**Worked example: choosing from crystals that contain cadmium by effective hole mass**

Among 12 crystals that contain cadmium, which one has an effective hole mass equal to 1.477 mₑ, to within 0.050 mₑ? We answer this by calculating the effective hole mass of candidates in turn, using TASK in GPAW 26.7.0. It should be borne in mind that the atomic positions and cell shapes come from a prior relaxation with PBEsol. The following table lists the minimum direct gap of the candidates, as found in earlier calculations.

| candidate | minimum direct gap (eV) |
|---|---|
| CdCO3 (R-3c) | 5.686 |
| Cd6SeS5 (P3m1) | 2.233 |
| Cd2HgTe2Se (I-4m2) | 1.055 |
| ZnCdSn2O6 (R3) | 2.894 |
| Ga2CdS4 (I-4) | 3.776 |
| Cd4TeSe2S (P3m1) | 1.392 |
| BeCd2SeS2 (Imm2) | 3.101 |
| MgZnCdTe3 (P3m1) | 2.298 |
| Zn2Cd2TeSe3 (P3m1) | 1.924 |
| MgCd2SeS2 (Imm2) | 3.236 |
| CdS (wurtzite) | 2.724 |
| Mg2Cd2TeSe3 (P3m1) | 2.527 |

We are guided by earlier results for crystals that contain cadmium: within this group, a larger minimum direct gap mostly goes with a larger effective hole mass. Take Mg2Cd2TeSe3 first. Its calculated effective hole mass is 0.580 mₑ. That is too low, so we turn to a crystal with a larger minimum direct gap: Ga2CdS4, whose minimum direct gap is 3.776 eV. It gives 0.574 mₑ. Contrary to the rule of thumb, Ga2CdS4 takes us further from the target. Clearly the minimum direct gap does not settle the matter alone, and we continue. Since the value is too low, we choose CdCO3, with a larger minimum direct gap of 5.686 eV, and obtain 1.480 mₑ. With this result we have found the crystal sought, and the search ends.